We look for the biaxial strain in the (0001) plane that brings the volume per atom of WMoSeS3 (P3m1) to 17.62 Å³, within 0.06 Å³, using PBE+D3(BJ) calculations in GPAW 26.7.0. The accessible settings are limited to -2, -1, 0, +1 and +2 %.

First run: 0 %, giving 17.90 Å³. So far the value is too high, and stretching a crystal usually gives it more volume. Hence the next run uses -2 %. Result: 17.31 Å³. By a straight line through the last two points, the target lies at about -0.9 %. -1 % is nearest and gives 17.60 Å³. The result is close enough to 17.62 Å³, and the search is complete after three runs.

Every run made so far is collected below, earliest first.

```
strain (%)	volume per atom (Å³)
0	17.90
-2	17.31
-1	17.60
```